This search covers 13 crystals of four elements, and the aim is a band gap of 3.96 eV within 0.10 eV. Candidates are calculated one by one with WC in ABINIT. The crystal structures had been relaxed with PBE before these calculations. The table below lists the mean atomic mass, already known, for each candidate.

| candidate | mean atomic mass (u) |
|---|---|
| Ba3ZnP2S (P4/mmm) | 81.6 |
| Ba3Ti2PbO9 (Amm2) | 57.3 |
| Pt2Ru2Si3Ge (Pm) | 93.6 |
| Ga3InSb3As (R3m) | 95.5 |
| CdHgTeSe (R3m) | 129.9 |
| Sr2HfTiO6 (P4mm) | 49.8 |
| Y2AsPO8 (I-4m2) | 34.3 |
| Zr2HfTiO8 (Cmm2) | 44.7 |
| MgZnIn4O8 (F-43m) | 48.4 |
| Li4PbSe2I2 (P4/mmm) | 71.9 |
| BaCaTi2O6 (Fm-3m) | 36.9 |
| HgSn2Te2Se (P-3m1) | 128.7 |
| Ba2RuSnO6 (P4/mmm) | 59.0 |

In earlier results for crystals of four elements, the band gap is mostly smaller where the mean atomic mass is higher. This is used to choose the next candidate. A first calculation, for MgZnIn4O8, yields a band gap of 1.39 eV. Too low. Next comes Y2AsPO8, whose mean atomic mass is lower, at 34.3 u, and its result is 3.97 eV. That value lies close enough to 3.96 eV, and this crystal ends the search after two runs.